The share of W replaced by Au at which W (bcc) reaches a target volume per atom

This section searches for the share of W replaced by Au that brings the volume per atom of W (bcc) to 17.0 Å³, within 0.1 Å³. All runs use r2SCAN in the unnamed code. We can only run the calculations at 0, 37.5, 62.5, 87.5 and 100 %.

The first run, at 100 %, gives 17.6 Å³. I start at one end of the range, and the result is too high. This leaves settings on one side only. With 62.5 %, the value becomes 16.8 Å³. The target lies between the results at 62.5 % and 100 %, so we run next at 87.5 %, between the two. This gives 17.3 Å³. The search ends here without a setting that works. Between 62.5 % and 87.5 % the result crosses 17.0 Å³, but both values fall outside the tolerance. Of the two, 62.5 % comes closest with 16.8 Å³. A straight line between them hits the target at roughly 72 %.